To see at which biaxial strain in the plane normal to [001] MgTe (zinc blende) attains a shortest interatomic distance of 2.785 Å, within 0.001 Å, we run a sequence of calculations with PBEsol in the unnamed plane-wave code. We should keep in mind that runs can only be made at the following settings: -3, -2.5, -2, -1.5, -1, -0.5, 0, +0.5, +1, +1.5, +2, +2.5 and +3 %.

We begin at 0 % and obtain 2.788 Å. The value so far is too high. Since stretching a crystal usually moves its atoms apart, the next setting should lie on the side this indicates, and so we take −1.5 %, which gives 2.779 Å.

A straight line through the last two runs reaches the target at about −0.50 %. The nearest available setting is −0.5 %, and it gives 2.785 Å. This is within the tolerance, and the search is complete after three runs.